This section searches 12 crystals of space group Pm-3m for one with a bulk modulus of 66.1 GPa, within 10.0 GPa, calculating one candidate at a time with PBEsol in Quantum ESPRESSO.

Earlier calculations give the following values of volume per atom for the candidates.

```json
[
  {"candidate": "LiNi3H4", "volume per atom (Å³)": 6.1},
  {"candidate": "Co3PbN", "volume per atom (Å³)": 11.5},
  {"candidate": "Ti4CN3", "volume per atom (Å³)": 9.4},
  {"candidate": "Sr3GeSe4", "volume per atom (Å³)": 28.0},
  {"candidate": "Ni3PtSi8", "volume per atom (Å³)": 13.8},
  {"candidate": "Sc4Se3S", "volume per atom (Å³)": 19.0},
  {"candidate": "Sc4SeN3", "volume per atom (Å³)": 13.3},
  {"candidate": "Ti3AlN4", "volume per atom (Å³)": 9.1},
  {"candidate": "CaZn3O4", "volume per atom (Å³)": 10.7},
  {"candidate": "Ca3GeO", "volume per atom (Å³)": 20.4},
  {"candidate": "Mg3GaC", "volume per atom (Å³)": 16.7},
  {"candidate": "K4HBr3", "volume per atom (Å³)": 33.0}
]
```

Guiding the choice is a trend seen in earlier results for crystals of space group Pm-3m: a larger volume per atom mostly goes with a lower bulk modulus.

The search begins with K4HBr3, which gives 15.8 GPa. For Sr3GeSe4, chosen for its smaller volume per atom of 28.0 Å³ after a result that was too low, the calculation gives 48.2 GPa. Too low. Moving to a smaller volume per atom, the next choice is Sc4Se3S (19.0 Å³), which yields 96.0 GPa. Too high. Moving to a larger volume per atom, the next choice is Ca3GeO (20.4 Å³), which yields 63.4 GPa. With this crystal found, the search is complete after four runs.